MACE-MPA-0 calculations in MACE, one candidate at a time, are used to find which of 11 crystals of space group Cm reaches a volume per atom of 30.57 Å³ within 0.90 Å³. The table gives the known mean atomic mass of every candidate.

```
candidate       mean atomic mass (u)
Y3Ga2InN6                       50.4
FeCo3B4                         34.5
Si3Ge3SnC                       54.1
Al2GaIn3Sb4As2                  92.1
Y5ScAs3Te3                      91.4
GeSnTe2                        111.6
Zn3Cd5S8                        63.4
Na2TaNbO6                       41.6
Fe4Ni3PdB8                      37.0
YAl3PN3                         30.4
GaIn5Sb3As3                    102.8
```

Guided by earlier results, in which crystals of space group Cm with a higher mean atomic mass mostly show a larger volume per atom, the search proceeds accordingly.

Y3Ga2InN6 is tried first, with a volume per atom of 13.09 Å³. The result falls short of the target. Next is GaIn5Sb3As3, with a higher mean atomic mass of 102.8 u, which yields 31.88 Å³. From a straight line through the last two points, the target lies at a mean atomic mass near 99.1 u. We calculate Al2GaIn3Sb4As2 (92.1 u) and obtain 30.68 Å³. This crystal is the one sought, and the search ends.